At which strain along [001] under uniaxial stress does the mean nearest-neighbour distance of Tl2Ag2AsCl (Pmn2_1) come to 2.6802 Å, within a tolerance of 0.0009 Å? Calculations with PBE, carried out in VASP, are used to answer this. Runs were possible at -2, -1, 0, +1 and +2 % only, and the discussion below is confined to these settings.

A first run is made at 0 %, yielding 2.6884 Å. At -1 %, the calculation gives 2.6842 Å. This setting was selected because the preceding value was too high and because stretching a crystal usually moves its atoms apart. Linear estimation from the two latest runs suggests a setting of about -2.0 %. The nearest available choice, -2 %, is calculated next and yields 2.6798 Å. This lies within the tolerance, and the search therefore ends after three runs.